To find a crystal with a maximum zone-centre phonon frequency without LO shift of 274 cm⁻¹ (within 20 cm⁻¹) among 11 crystals of three elements, I ran LDA calculations in the unnamed code, one candidate after another. The table below gives the volume per atom for each candidate, taken from earlier calculations.

```
candidate	structure	volume per atom (Å³)
AlRu2Mo	Heusler	13.6
ZnHg2Te3	Imm2	31.0
Mg2AgAu	Heusler	16.7
AlInO3	P6_3/mmc	10.6
Ti2CuIr	P2_1/m	14.0
SrRu2O6	P-31m	12.9
ZrTi3O8	Cmmm	10.6
Zr5Si2C3	R-3m	15.0
YTiO3	R3c	11.4
Zn6SnO8	Fm-3m	10.2
Hf5GeN8	I-4	12.4
```

Past results for crystals of three elements show the volume per atom and maximum zone-centre phonon frequency without LO shift moving in opposite directions for the most part, with a larger volume per atom generally meaning a lower maximum zone-centre phonon frequency without LO shift. That shaped the order of the search.

For AlInO3, the first candidate, the maximum zone-centre phonon frequency without LO shift came out as 780 cm⁻¹.

Since the result is above the target, I picked Mg2AgAu, whose volume per atom is larger, at 16.7 Å³. It came out at 265 cm⁻¹.

So this is the crystal in question, and the search ended after two runs.